Which of 11 films with (100) faces has an ionisation energy of 8.25 eV within 0.09 eV? The ionisation energy is calculated with PBE in GPAW, one candidate at a time.

The band gap of each candidate, known from earlier calculations, is listed below.

```
candidate       crystal structure                    film  band gap (eV)
ZrO2(100)                       –  9 Å, Zr at the surface          2.898
MgNb2O6(100)              P-42_1m                   4.8 Å          3.982
MgSiO3(100)                  C2/m                  20.8 Å          3.206
Na3AsSe4(100)             P-42_1c                  11.1 Å          0.934
Pd2TeSe3(100)                P2_1                  12.1 Å          0.514
Li3PSe2S2(100)            P-42_1m                  15.4 Å          1.858
LiBeP(100)                 P4/nmm                   9.0 Å          1.341
Ga2O3(100)                   C2/m                  18.2 Å          1.891
Cs2SnCl6(100)               Fm-3m                  15.2 Å          2.644
SiO2(100)                    P2_1                  13.1 Å          1.586
MgCd4Te5(100)                Imm2                   7.0 Å          1.634
```

Earlier results for films with (100) faces show that those with a larger band gap mostly have a higher ionisation energy, which guides the choice.

We start with MgCd4Te5(100), whose ionisation energy comes out as 5.39 eV. A larger band gap should raise the result, so MgNb2O6(100) (3.982 eV) is calculated next, giving 8.19 eV. This is the crystal sought, and the search ends.